Among 10 films that contain cerium, I looked for a net spin moment per atom of 0.34 μB to within 0.02 μB, calculating one candidate at a time with PBEsol in VASP 6.6.1.

For each candidate, the mean nearest-neighbour distance is known from earlier calculations. Here are the values.

| candidate | crystal structure | film | mean nearest-neighbour distance (Å) |
|---|---|---|---|
| CeTe(001) | – | 12 Å, Te at the surface | 3.09 |
| La3Ce2(0001) | – | 15 Å, Ce at the surface | 3.48 |
| Ce2AsP(11-20) | R-3m | 4.1 Å | 2.73 |
| CeSi(010) | Pnma | 3.8 Å | 2.66 |
| Ce2PTe(001) | – | 12 Å, P at the surface | 2.93 |
| CeAuSb2(100) | P4/nmm | 8.8 Å | 2.91 |
| CeNi2B2C(100) | I4/mmm | 5.4 Å | 1.83 |
| CeRuPO(100) | P4/nmm | 7.9 Å | 2.25 |
| Ce2SeO2(0001) | – | 12 Å, Se at the surface | 2.50 |
| CeAgSb2(100) | P4/nmm | 4.4 Å | 2.86 |

In earlier results for films that contain cerium, a larger mean nearest-neighbour distance is mostly paired with a larger net spin moment per atom. I used that pattern to decide which candidate to try.

The search opens with CeNi2B2C(100), whose net spin moment per atom turns out to be 0.11 μB.

The value is too low, so the next candidate has a larger mean nearest-neighbour distance: CeSi(010), at 2.66 Å, giving 0.50 μB.

A linear estimate points to a mean nearest-neighbour distance of roughly 2.32 Å. Among the remaining crystals, CeRuPO(100) is closest at 2.25 Å, and its result is 0.11 μB.

Drawing a straight line through the last two results, I expect the target near a mean nearest-neighbour distance of 2.49 Å. The closest candidate left is Ce2SeO2(0001), at 2.50 Å, which gives 0.34 μB.

That value is what I was looking for, so the search ends with this crystal.